## Locating a chosen formation energy among crystals of three elements

This section searches 12 crystals of three elements for a crystal with a formation energy of -0.346 eV/atom, to within 0.060 eV/atom. Each candidate in turn is calculated in SevenNet with SevenNet-0.

Each candidate has a mean nearest-neighbour distance known from earlier calculations. These values appear in the following table.

| candidate | mean nearest-neighbour distance (Å) |
|---|---|
| Zr2TiC3 (P-3m1) | 2.29 |
| Sc2CO (P-6m2) | 2.22 |
| CaCu2Sn2 (P4/nmm) | 2.75 |
| Be2AlNi3 (P-3m1) | 2.28 |
| Hg2TeSe (P3m1) | 2.75 |
| KLiSe2 (P6_3/mmc) | 2.74 |
| Zn5CdO6 (R3) | 2.02 |
| Nb4Co7Ge6 (Im-3m) | 2.48 |
| V2GeC (P6_3/mmc) | 2.19 |
| Co6WMo (P4/mmm) | 2.54 |
| MgCuO2 (P-6m2) | 2.05 |
| Al2GaAs3 (I-4m2) | 2.48 |

Previous results for crystals of three elements indicate that a larger mean nearest-neighbour distance mostly comes with a higher formation energy. Candidates are chosen with this in mind.

Calculated first, Be2AlNi3 has a formation energy of -0.532 eV/atom. Below the target as it is, this result calls for a crystal with a larger mean nearest-neighbour distance. The choice falls on Zr2TiC3, with 2.29 Å, which gives -0.817 eV/atom. Contrary to the rule of thumb, Zr2TiC3 lies further from the target than the previous candidate. The mean nearest-neighbour distance alone does not decide the outcome, and the search goes on. Being too low, the value points to a larger mean nearest-neighbour distance. Accordingly, Co6WMo (2.54 Å) is calculated next, giving -0.119 eV/atom. Being too high, the value points to a smaller mean nearest-neighbour distance. Accordingly, Nb4Co7Ge6 (2.48 Å) is calculated next, giving -0.395 eV/atom. That matches the target of -0.346 eV/atom within the tolerance, so this is the crystal that was looked for.